The goal is a crystal with a work function of 3.64 eV, within 0.09 eV, from among 12 films with (100) faces. Each candidate is computed separately using AM05 in SIESTA 5.4.2. Earlier calculations provide the following mean nearest-neighbour distance for the candidates.

```
candidate,crystal structure,film,mean nearest-neighbour distance (Å)
InNi2Sb(100),Pmn2_1,5.7 Å,2.547
Mg3Zn5Cd2(100),–,"8 Å, Cd at the surface",2.731
LaNi2Ge2(100),I4/mmm,4.2 Å,2.410
Al2WMoSi2(100),–,"8 Å, Al at the surface",2.580
ZnAl4Cu(100),I422,9.3 Å,2.506
WMoSi2Ge2(100),–,"8 Å, Ge at the surface",2.593
WO2(100),rutile,15.0 Å,1.940
Ti3Nb3S2O10(100),–,"10 Å, S at the surface",2.008
Ti3Nb3Se2O10(100),–,"10 Å, Se at the surface",2.029
WMoSi4(100),–,"8 Å, Si at the surface",2.522
Mg3Zn5In2(100),–,"8 Å, In at the surface",2.745
MgZn(100),–,"8 Å, Mg at the surface",2.739
```

For films with (100) faces, earlier results indicate that the work function is mostly smaller where the mean nearest-neighbour distance is larger. This serves as a guide. WO2(100) is calculated first and gives a work function of 5.79 eV. Since the value is too high, the search moves to a larger mean nearest-neighbour distance. Mg3Zn5Cd2(100), with 2.731 Å, gives 3.71 eV. The result matches the target of 3.64 eV within the tolerance. This crystal is the one looked for.